**A target density among crystals that contain oxygen**

One candidate at a time, PBEsol runs in VASP 6.6.1 look for a crystal among 11 crystals that contain oxygen with a density of 3.160 g/cm³, within 0.090 g/cm³. Known mean atomic mass of the candidates:

| candidate | structure | mean atomic mass (u) |
|---|---|---|
| Li3NbO8 | I-42m | 20.1 |
| CuSi2SnO6 | C2/c | 33.4 |
| CaNiO2 | P4/mmm | 32.7 |
| MgZn2CdO4 | I4/mmm | 41.4 |
| Ca2Zn2SO3 | Pmm2 | 36.4 |
| NbVWO8 | Cm | 41.4 |
| Nd2Ti2SeO5 | P4/mmm | 54.3 |
| WGe4PbO8 | P2/m | 57.8 |
| HfMoAs2O2 | C2/m | 76.0 |
| ScIn2Cu3O6 | C2/m | 46.8 |
| La2Ti2O7 | Fd-3m | 44.1 |

The choice is guided by earlier results for crystals that contain oxygen: a higher mean atomic mass has mostly come with a higher density.

The first candidate, MgZn2CdO4, gives 6.490 g/cm³. This is too high. The next candidate should have a lower mean atomic mass. CaNiO2, at 32.7 u, gives 4.872 g/cm³. The linear estimate from the last two results is a mean atomic mass of about 23.5 u. The closest remaining candidate is Li3NbO8, at 20.1 u: 3.196 g/cm³. With this result the search has found its crystal, after three runs.